The pressure at which SnPbSeO2 (I4mm) attains a prescribed lattice parameter c

This section seeks the pressure for which SnPbSeO2 (I4mm) attains a lattice parameter c of 11.7458 Å, allowing a deviation of 0.0500 Å. The lattice parameter c is calculated with MACE-MPA-0 using MACE. Runs were possible at 0, 3, 6 and 9 GPa only, and the discussion below is confined to these settings.

Beginning at 0 GPa, the first run returns 12.4119 Å. At 6 GPa, the calculation gives 11.7557 Å. This setting was selected because the preceding value was too high and because pressure usually shortens the lattice parameters. This lies within the tolerance, and the search therefore ends after two runs.